For MgZnO2 (R-3m), the goal is an electronic permittivity of 3.965 within 0.007, and the biaxial strain in the (0001) plane that gives it is sought through PBEsol calculations in VASP 6.6.1. Runs are possible at -4.5, -3, -1.5 and 0 % only, so the answer has to be one of these settings.

The first run, at 0 %, gives 4.030.

Starting at the edge of the range produced a result that was too high. The search therefore continues on the one remaining side with -3 %, for which the calculation gives 3.944.

With the target bracketed by the runs at -3 % and 0 %, a setting in between, -1.5 %, comes next and yields 3.981.

None of the settings meets the tolerance. The results for -3 % and -1.5 %, which are neighbours, lie on either side of 3.965. Closest is -1.5 % with 3.981, and linear interpolation between the two places the target near -2.1 %.